# Biaxial strain in the (0001) plane needed for a chosen density in CaMg2Sb2 (P-3m1)

At which biaxial strain in the (0001) plane does the density of CaMg2Sb2 (P-3m1) reach 4.037 g/cm³, within 0.008 g/cm³? We answer this with LDA calculations in SIESTA 5.4.2. The search is limited to -1.5, -0.75, 0, +0.75 and +1.5 %. Runs at other settings are not possible.

First run: 0 %, giving 4.077 g/cm³. The current value is too high, and stretching a crystal usually lowers its density. We therefore try +1.5 % and get 3.998 g/cm³.

From the last two runs, a straight line hits the target at roughly +0.76 %. At +0.75 %, the closest setting, the result is 4.038 g/cm³. This lies within the tolerance of the target. The search took three runs.